The question is simple: for which pressure does the mean nearest-neighbour distance of NiPtSiGe (Pm) come to 2.3442 Å, within a margin of 0.0030 Å? Calculations with PET-OMat-S in UPET supply the answer. The calculations can only be run at a fixed set of settings, however: 0, 5, 10 and 15 GPa.

At 0 GPa, the starting point, the result is 2.3826 Å. Because pressure usually brings the atoms closer together, a value that is too high points towards 5 GPa. Running that setting yields 2.3626 Å.

On a straight line through the last two points, the target falls at about 9.6 GPa. The closest setting we can use is 10 GPa, and it yields 2.3455 Å. That lies within the tolerance, and no further runs are needed.